## Setting the band gap of RuP2 (Pnnm) by strain along [100] under uniaxial stress

For RuP2 (Pnnm), we look for the strain along [100] under uniaxial stress that brings the band gap to 0.53 eV, to within 0.01 eV, using r2SCAN calculations in VASP. For this, the options are 0, +1, +2 and +3 %, with nothing outside that list.

First up is 0 %, giving 0.62 eV.

Run one used an extreme setting, and its value was too high. That leaves settings on one side only, and +1 % comes next, giving 0.58 eV.

The last two runs, joined by a straight line, suggest about +2.2 %. At +2 %, the nearest setting on offer, the result is 0.52 eV.

Close enough to 0.53 eV, so no further runs are needed.